A search of crystals of two elements for a specified band gap

From 10 crystals of two elements, a crystal is to be identified whose band gap is 4.823 eV, within 0.090 eV. The band gap is obtained one candidate at a time from BLYP calculations in VASP 6.6.1. The geometries used here come from a relaxation carried out beforehand with PBE. The table below lists the mean atomic mass of each candidate, which is already known.

| candidate | mean atomic mass (u) |
|---|---|
| Ge3N4 (P31c) | 39 |
| SiGe5 (P3m1) | 65 |
| Si3N4 (P31c) | 20 |
| Si3Ge (Imm2) | 39 |
| SiSn (P-3m1) | 73 |
| AlFe (CsCl type) | 41 |
| TiS (WC type) | 40 |
| Sn3N4 (P31c) | 59 |
| FeNi3 (Pmmn) | 58 |
| Ta2O5 (Cmmm) | 63 |

Among crystals of two elements, the band gap has in earlier results mostly fallen as the mean atomic mass rises, and the search is guided accordingly. Starting with AlFe, the calculated band gap is 0.000 eV. To raise the result, the search moves to a lower mean atomic mass: Si3N4, with 20 u, gives 4.873 eV. This crystal is therefore the one sought, and the search ends.